**How the biaxial strain in the (001) plane changes the volume per atom of ZrCuHg2 (F-43m)**

Which biaxial strain in the (001) plane gives ZrCuHg2 (F-43m) a volume per atom of 18.870 Å³? We accept any result within 0.010 Å³. To find out, we run r2SCAN calculations in VASP. Only the following settings can be chosen for a run: 0, +1, +2 and +3 %.

The first run is at +3 %. It gives 18.989 Å³. The current value is too high. Here the physics helps, since stretching a crystal usually gives it more volume. The next setting is therefore +1 %. It gives 18.776 Å³. A linear estimate from the last two runs points to about +1.9 %. We cannot use that exact value. The closest setting is +2 %, and it gives 18.868 Å³. That is what we wanted. The target of 18.870 Å³ is reached within the tolerance, and the search ends after three runs.